A crystal with a chosen bulk modulus among crystals of space group Imm2 that contain tin

Which of 11 crystals of space group Imm2 that contain tin has a bulk modulus of 65.42 GPa, within 4.00 GPa? The bulk modulus is calculated for one candidate at a time with SevenNet-0 in SevenNet 0.13.0.

For each candidate, the mean nearest-neighbour distance is already known from previous calculations:

```
candidate     mean nearest-neighbour distance (Å)
SiSn                                       2.5364
Mg2Cd2SiSnO8                               1.9225
Si7Sn3                                     2.4359
HfTi2Ni3Sn3                                2.5699
Cd2SnTe2Se                                 2.9541
Si2Ge3Sn                                   2.4700
NaLaSn2O6                                  2.1427
BaRu2SnO6                                  2.0867
MnCoSn2                                    2.6235
Nb2VSnO8                                   2.0127
HfSiGeSnO8                                 1.8783
```

Among crystals of space group Imm2 that contain tin, a larger mean nearest-neighbour distance has mostly gone with a lower bulk modulus in earlier results, and the search uses this.

The first candidate is Nb2VSnO8, with a bulk modulus of 144.75 GPa.

This is too high, so a crystal with a larger mean nearest-neighbour distance is next: SiSn, with 2.5364 Å. It gives 54.47 GPa.

Based on a straight line through the last two values, the target lies at a mean nearest-neighbour distance of approximately 2.4729 Å. The closest candidate not yet calculated is Si2Ge3Sn, at 2.4700 Å, and its result is 56.24 GPa.

The last two results, joined by a straight line, reach the target at a mean nearest-neighbour distance of about 2.1256 Å. Next comes NaLaSn2O6, the closest left at 2.1427 Å, which gives 134.05 GPa.

A straight line through the last two results puts the target at a mean nearest-neighbour distance of about 2.4314 Å. Of the remaining candidates, Si7Sn3 comes nearest, with 2.4359 Å, and it gives 64.79 GPa.

That settles the search: this crystal is the one wanted.